Among 12 films with (11-20) faces that contain nitrogen, I searched for a band gap of 3.96 eV within 0.10 eV, running PBE in GPAW for one candidate at a time.

Earlier calculations give the following mean nearest-neighbour distances for the candidates:

```
candidate      crystal structure   film  mean nearest-neighbour distance (Å)
Ti2NCl(11-20)              P-6m2  7.5 Å                               2.1650
CaHfPN(11-20)                R3m  7.0 Å                               2.2524
B2PN(11-20)                  R3m  7.3 Å                               1.6364
BN(11-20)               wurtzite  5.1 Å                               1.4664
Ca2N(11-20)                 R-3m  9.0 Å                               2.2894
MgGeN2(11-20)               P3m1  4.9 Å                               1.8714
ZrRuN2(11-20)               R-3m  8.3 Å                               2.1329
YAlN2(11-20)                 R3m  6.8 Å                               1.9569
ZnSiN2(11-20)               P3m1  6.2 Å                               1.7668
InN(11-20)              wurtzite  9.0 Å                               2.1350
Al2PN(11-20)                 R3m  3.5 Å                               1.9385
NaGeN(11-20)              P6_3mc  9.3 Å                               2.0921
```

Earlier results for films with (11-20) faces that contain nitrogen show that those with a larger mean nearest-neighbour distance mostly have a smaller band gap. That guides the choice here.

I started with InN(11-20). Result: 0.39 eV.

The result is too low. BN(11-20), whose mean nearest-neighbour distance is 1.4664 Å and so smaller, gives 3.93 eV.

This crystal meets the target within the tolerance. Total: two runs.